The task is to find, among 10 crystals that contain lead, one with a band gap within 0.080 eV of 3.396 eV. Each candidate requires a separate r2SCAN calculation in VASP. For each candidate, the formation energy is available from earlier calculations. The values are these:

```
candidate      structure  formation energy (eV/atom)
Hg2Pb6Se5S3           Pm                       −0.54
SiPb2               Imm2                        0.35
Cs2SnPbBr4Cl2     I4/mmm                       −1.58
SiPb7               P3m1                        0.29
Ba10Al10InPb        Pmm2                       −0.39
CaGe2PbO6          Fm-3m                       −1.98
AuPdPb4             I422                       −0.15
Ca3Hf3Pb2C2        P-4m2                       −0.36
CsPbBr2Cl         P4/mmm                       −1.64
Ba3Ta2PbO9      P6_3/mmc                       −2.99
```

For crystals that contain lead, earlier results indicate that the band gap is mostly smaller where the formation energy is higher. The search uses this as a guide.

1. The first candidate is SiPb2, with a band gap of 0.000 eV.
2. Since the value lies below the target, Ba3Ta2PbO9 is chosen for its lower formation energy of −2.99 eV/atom. It yields 3.371 eV.

This is the crystal sought. The search is complete after two runs.